Selecting a crystal by band gap among crystals of space group Cmm2

Of 9 crystals of space group Cmm2, one with a band gap of 1.503 eV, within 0.100 eV, is sought. Each candidate is calculated in turn with TPSS in VASP 6.6.1. All structures were first relaxed with PBEsol. Candidates and their known mean atomic mass:

```
candidate,mean atomic mass (u)
ZrSn2PbO8,55.3
Si2GeSnO8,31.3
Ti2GeSnO8,34.6
Zr2SnPbO8,53.0
Mg5Cd3S8,44.7
WGe2SnO8,48.0
Nb2GeSnO8,42.1
WGe2PbO8,55.4
Zr2GeSnO8,41.8
```

Earlier results for crystals of space group Cmm2 show that those with a higher mean atomic mass mostly have a smaller band gap. This guides the choice among the candidates.

1. For ZrSn2PbO8, the first candidate, the band gap is 1.258 eV.
2. The result falls short of the target. Next: Zr2SnPbO8, whose mean atomic mass is lower (53.0 u). Result: 1.559 eV.

This meets the target of 1.503 eV, so the search ends with this crystal.